Picking out one of the crystals that contain oxygen by its refractive index at 589 nm with excitons

Here 15 crystals that contain oxygen are screened for a refractive index at 589 nm with excitons of 2.24, with a tolerance of 0.03, by calculating one candidate after the other with G0W0+BSE in VASP. These calculations start from structures that had already been relaxed with HSE06. The mean atomic mass is already known for every candidate and is listed below.

| candidate | mean atomic mass (u) |
|---|---|
| Li8GeSnO8 (Amm2) | 20.8 |
| Sc3Al3WO12 (R3) | 31.1 |
| SiGeO4 (P222_1) | 27.5 |
| Ca2HfTiO6 (P4/mmm) | 40.3 |
| Ca2PbO4 (I4/mmm) | 50.2 |
| TiO2 (P6_3/mmc) | 26.6 |
| HfCdO3 (R-3) | 67.8 |
| Y2CdSiO6 (R-3) | 41.4 |
| TiSi3O8 (P3m1) | 21.7 |
| SnSiO4 (F-43m) | 35.1 |
| Zr2TiGeO8 (Cmm2) | 35.9 |
| La2MgSiO6 (R-3) | 42.6 |
| LiTaO3 (R3c) | 47.2 |
| Ga2O3 (R-3c) | 37.5 |
| Ca2HfO4 (I4/mmm) | 46.1 |

The choice of candidates is guided by earlier results for crystals that contain oxygen, in which a higher mean atomic mass has mostly gone together with a higher refractive index at 589 nm with excitons.

1. Starting with Zr2TiGeO8, the calculation gives 2.20.
2. As the result lies below the target, the search continues with Ga2O3, where the mean atomic mass is higher at 37.5 u, and obtains 1.96.
3. For Ga2O3 the value went the wrong way despite the rule of thumb, which shows that the mean atomic mass alone does not decide the outcome. Even so, the search goes on. As the result lies below the target, the search continues with Ca2PbO4, where the mean atomic mass is higher at 50.2 u, and obtains 2.24.

This is the crystal we were looking for, so the search stops here.